At which pressure does ZnGaTlO4 (R3m) reach a mean nearest-neighbour distance of 1.9815 Å, within 0.0009 Å? We answer that by running PBEsol calculations in VASP. The runs are limited to 0, 1.5, 3 and 4.5 GPa, with nothing in between.

First try: 0 GPa, which gives 1.9992 Å. We know that pressure usually brings the atoms closer together. With the current value too high, the sensible next step is 1.5 GPa, and that gives 1.9931 Å. A linear estimate based on the last two runs says about 4.4 GPa. The nearest setting we have is 4.5 GPa, giving 1.9816 Å. This is close enough to 1.9815 Å, within the tolerance, so the search is done after three runs.